**Finding the biaxial strain in the (0001) plane that gives Zn5NiO6 (P3m1) a desired volume per atom**

We want to find the biaxial strain in the (0001) plane at which Zn5NiO6 (P3m1) has a volume per atom of 11.58 Å³, to within 0.01 Å³, using rigid-ion Morse calculations in LAMMPS. Calculations are available only at the following settings: -2, -1, 0, +1 and +2 %.

The first run, at 0 %, gives 11.66 Å³. The value so far is too high. Since stretching a crystal usually gives it more volume, the next setting to try is −2 %, which gives 11.49 Å³. The last two runs, joined by a straight line, suggest about −0.9 %. We therefore try −1 %, the nearest available setting, which gives 11.58 Å³. This is close enough to 11.58 Å³ to end the search, which took three runs in total.